Candidates come from a set of 16 crystals that contain aluminium, and LDA calculations in CP2K give the band gap of each in turn until one reaches 3.2 eV, within 0.2 eV. The crystal structures come from a prior relaxation with PBEsol. We already know the mean atomic mass of each candidate. The values follow.

<table>
<tr><th>candidate</th><th>structure</th><th>mean atomic mass (u)</th></tr>
<tr><td>Al2Ga4In6As9N3</td><td>P3m1</td><td>72.4</td></tr>
<tr><td>AlGa6InN8</td><td>P-42m</td><td>42.0</td></tr>
<tr><td>ScAl2</td><td>cubic Laves</td><td>33.0</td></tr>
<tr><td>AlB2BiO6</td><td>C2</td><td>35.4</td></tr>
<tr><td>Zr6Al5Ga</td><td>C2/m</td><td>62.7</td></tr>
<tr><td>CrAlCo2</td><td>Heusler</td><td>49.2</td></tr>
<tr><td>Sc4AlInN6</td><td>C2/m</td><td>33.8</td></tr>
<tr><td>YScAl3N5</td><td>Cm</td><td>28.5</td></tr>
<tr><td>Y2ScAlO6</td><td>R-3</td><td>34.6</td></tr>
<tr><td>AlFe2Sn</td><td>Heusler</td><td>64.3</td></tr>
<tr><td>InAlN2</td><td>R3m</td><td>42.5</td></tr>
<tr><td>AlCu</td><td>WC type</td><td>45.3</td></tr>
<tr><td>TiCrAlC</td><td>P-6m2</td><td>34.7</td></tr>
<tr><td>AlGa2InO6</td><td>R3</td><td>37.7</td></tr>
<tr><td>Al5In2Sb4AsP2</td><td>Cm</td><td>70.6</td></tr>
<tr><td>YAlO3</td><td>R-3c</td><td>32.8</td></tr>
</table>

Among crystals that contain aluminium, a higher mean atomic mass mostly goes with a smaller band gap, according to earlier results. The search uses this to choose among the candidates.

The search begins with AlGa2InO6. Its band gap comes out at 2.6 eV.

Since the value is too low, the next choice is YAlO3, with a lower mean atomic mass of 32.8 u. The calculation returns 5.0 eV.

Joining the last two results by a straight line gives a mean atomic mass of roughly 36.5 u. We take AlB2BiO6 (35.4 u), the nearest candidate left, and obtain 3.9 eV.

No untried candidate has mean atomic mass between 35.4 u and 37.7 u, which is where the results and the search rule place the wanted crystal. The search therefore ends here. The closest value comes from AlGa2InO6, with 2.6 eV.